A search among nitrogen interstitials for a given defect formation energy

To identify which of 14 nitrogen interstitials has a defect formation energy of 3.9 eV, within 0.2 eV, candidates are calculated singly with PBE in VASP. The table lists the maximum shift of a host atom of the candidates, as obtained in earlier calculations.

```
candidate   crystal structure                                                                       defect  max. shift of a host atom (Å)
ZnAl6                    R-3m                                             N interstitial, cell of 29 atoms                          0.153
CuPt7                   Fm-3m                                             N interstitial, cell of 33 atoms                          0.238
W3MoB8                   P3m1                                             N interstitial, cell of 49 atoms                          0.353
Zr2HfN3                 P-3m1                                             N interstitial, cell of 25 atoms                          0.323
RuSb2                    Pnnm                                             N interstitial, cell of 25 atoms                          0.276
ScTi3N4                 Pm-3m                                             N interstitial, cell of 33 atoms                          0.653
Hf5CN4                   I4/m                                             N interstitial, cell of 31 atoms                          0.305
W2C                      Pbcn                                             N interstitial, cell of 25 atoms                          0.151
TaB2                   P6/mmm  N interstitial, +0.75% biaxial strain in the (0001) plane, cell of 25 atoms                          0.298
ScPt3              Cu3Au type                                             N interstitial, cell of 33 atoms                          0.130
TiO2                 P4_2/mnm                                             N interstitial, cell of 25 atoms                          0.686
Al2Ga3InN6                 Cm                                             N interstitial, cell of 25 atoms                          0.643
InN                  wurtzite                                             N interstitial, cell of 37 atoms                          0.610
Ta2Si                  I4/mcm                                             N interstitial, cell of 25 atoms                          0.084
```

Earlier results for nitrogen interstitials show that a larger maximum shift of a host atom mostly comes with a higher defect formation energy. This trend guides the choice of candidates.

First, the N interstitial in W3MoB8 is calculated. Its defect formation energy is 3.4 eV.

Since the value falls short of the target, a crystal with a larger maximum shift of a host atom is chosen next. This is the N interstitial in InN, at 0.610 Å, which gives 3.4 eV.

With the result too low, the search turns to a larger maximum shift of a host atom. The N interstitial in TiO2, with 0.686 Å, gives 4.6 eV.

Linear estimation from the last two results places the target near a maximum shift of a host atom of 0.642 Å. The closest remaining candidate is the N interstitial in Al2Ga3InN6, at 0.643 Å, which gives 3.9 eV.

This crystal therefore meets the criterion, and the search stops after four runs.